**Finding the biaxial strain in the (0001) plane at which TiCoGe (P-62m) reaches a wanted maximum atomic spin moment**

This search targets a maximum atomic spin moment of 0.36 μB (within 0.02 μB) for TiCoGe (P-62m), varying the biaxial strain in the (0001) plane. All runs use PBEsol in GPAW. Runs can be performed at -0.8, 0, +0.8 and +1.6 %, but not at any intermediate setting.

At -0.8 %, the first result is 0.00 μB. Starting from an extreme setting, the first result came out too low. This leaves the settings on one side only, and the next run, with 0 %, yields 0.14 μB. The last two runs suggest, on a straight line, a setting of about +1.26 %. We use +1.6 % and get 0.36 μB. This lies within the tolerance, which completes the search.